Question: which of 10 crystals of space group P3m1 has a mean nearest-neighbour distance of 2.4614 Å, within 0.0300 Å? The mean nearest-neighbour distance is calculated for one candidate at a time with SevenNet-0 in SevenNet. The table gives the known mean atomic mass of each candidate.

```
candidate   mean atomic mass (u)
Co3Ni2Pd5                     83
AlIn2Sb2As                    96
MgCd2S3                       58
TiSiC2                        25
Zr4Hf2B5C                     66
GdScO3                        50
TiNbCN                        42
TaSi3C4                       39
BaGa4Sn                       89
SiGe6Sn                       73
```

Among crystals of space group P3m1, those with a higher mean atomic mass have mostly had a larger mean nearest-neighbour distance in earlier results. The choice follows this trend. For GdScO3, calculated first, the result is 2.1732 Å. Being below the target, this result points to a crystal with a higher mean atomic mass. SiGe6Sn, whose mean atomic mass is 73 u, gives 2.4940 Å. A linear estimate through the last two points gives a mean atomic mass of about 71 u. Candidate Zr4Hf2B5C (66 u) is nearest and gives 2.4070 Å. Search ended without a match after three runs. From the results so far and the search rule, the wanted crystal should have a mean atomic mass between 66 u and 73 u, but no untried candidate falls in that range. Closest result: SiGe6Sn, at 2.4940 Å.